We looked for the biaxial strain in the (110) plane that brings the minimum optical phonon frequency of InF3 (ReO3 type) to 71 cm⁻¹, with a tolerance of 3 cm⁻¹, using PBE in VASP. Our choice was restricted to the settings we could actually run, which were -3, -2, -1 and 0 %.

The first run, at -1 %, gives 89 cm⁻¹. The result is too high. With only one point the direction is unclear, so we checked -3 % as well: 45 cm⁻¹.

The linear estimate from the last two runs is about -1.8 %. We used -2 %, the nearest available setting, which gives 70 cm⁻¹. That lies within the tolerance of the target, so no more runs are needed.